**Crystals of space group I4/mmm: picking one by its elastic constant C11**

We search 11 crystals of space group I4/mmm for an elastic constant C11 of 318.8 GPa, within 20.0 GPa, calculating one candidate at a time with r2SCAN in the unnamed plane-wave code.

From earlier calculations we already have the mean nearest-neighbour distance of each candidate, and we put them in a table.

```
candidate  mean nearest-neighbour distance (Å)
Zr3CN2                                    2.30
NbAl5Pt2                                  2.59
TaAs2                                     2.76
TaNb2                                     2.85
Ta8Cr                                     2.78
Ti2NbCN2                                  2.13
Cr2Al                                     2.44
K2Na3Cl5                                  2.82
La2Sb                                     3.33
LiNi8                                     2.43
TiAl3                                     2.74
```

If we look at earlier results for crystals of space group I4/mmm, a larger mean nearest-neighbour distance mostly comes with a lower elastic constant C11. We choose the next candidate with that in mind. We try La2Sb first and find 88.0 GPa. The result is below the target, so we go for a smaller mean nearest-neighbour distance. With TaNb2, at 2.85 Å, we get 268.1 GPa. If we draw a straight line through the last two points, the target sits near a mean nearest-neighbour distance of 2.71 Å. The closest remaining candidate is TiAl3, at 2.74 Å, and it gives 209.5 GPa. The result for TiAl3 moves away from the target, against the rule of thumb, so mean nearest-neighbour distance is not all that matters. We keep searching. Since we're below the target, we try LiNi8, with its smaller mean nearest-neighbour distance of 2.43 Å. It gives 320.1 GPa. That matches what we want, so this crystal is our answer.